## Progress on adjusting biaxial strain in the (001) plane to bring the Fermi velocity of Al2CoRu (P4/mmm) to a target value

The question for Al2CoRu (P4/mmm) is at which biaxial strain in the (001) plane its Fermi velocity reaches 4.737 ×10⁵ m/s, within 0.030 ×10⁵ m/s. We answer it with r2SCAN calculations in Quantum ESPRESSO 7.5. Only the settings -2.4, -1.6, -0.8 and 0 % are available for runs.

At −2.4 %, the starting point, the result is 4.911 ×10⁵ m/s. The first run already used the setting at the end of the range, and its value came out too high. Only settings on one side remain, so the next run used −0.8 %, which gave 4.568 ×10⁵ m/s. From a linear estimate through the last two points, the target lies near −1.59 %. We ran the closest available setting, −1.6 %, and obtained 4.756 ×10⁵ m/s. That meets the target of 4.737 ×10⁵ m/s within the tolerance, which ends the search after three runs.